### Screening of crystals that contain cerium for a target net spin moment per atom

Among 10 crystals that contain cerium, we seek a crystal whose net spin moment per atom equals 0.33 μB to within 0.01 μB. Candidates are calculated one after the other with PBE, using GPAW. Before these calculations, the structures were relaxed with PBEsol.

From earlier calculations, the density of states near the Fermi level of the candidates is as follows.

```
candidate     structure  DOS within 0.2 eV of the Fermi level (states/eV per atom)
CeIn3Cd2Rh        P-4m2                                                      1.259
CeIn3Hg2Rh        P-4m2                                                      1.216
CeAlSn           I4_1md                                                      2.565
Ce2SbO2          I4/mmm                                                      1.980
CeGa2Ni2         I4/mmm                                                      1.605
CeNiAs         P6_3/mmc                                                      1.877
CeMg2       cubic Laves                                                      2.988
CeAlSi           I4_1md                                                      2.034
CeLuMgGe2          Cmmm                                                      1.328
Ce2AsO2          I4/mmm                                                      1.843
```

For crystals that contain cerium, previous calculations indicate that the net spin moment per atom is mostly larger where the density of states near the Fermi level is higher. The candidates are selected on this basis.

Starting with Ce2SbO2, one obtains 0.19 μB. Since the value is too low, the search moves to a higher density of states near the Fermi level and takes CeAlSn (2.565 states/eV per atom), which yields 0.34 μB. The crystal sought has thereby been found, after two runs in total.